## Search for the biaxial strain in the (001) plane that gives GaAs (zinc blende) a target volume per atom

At which biaxial strain in the (001) plane does GaAs (zinc blende) have a volume per atom of 23.376 Å³? A deviation of up to 0.080 Å³ is accepted. The search uses PBE calculations run in CP2K. The set of accessible settings is limited to -3, -1.5, 0, +1.5 and +3 %.

A first run at 0 % gives 23.847 Å³. Status: the value is too high. Known relation: stretching a crystal usually gives it more volume. Next setting: -3 %. Result: 23.003 Å³. Drawing a straight line through the last two runs puts the target at about -1.7 %. The run is made at -1.5 %, as close as possible. It gives 23.430 Å³. This value is within the tolerance around the target of 23.376 Å³. The search is complete after three runs.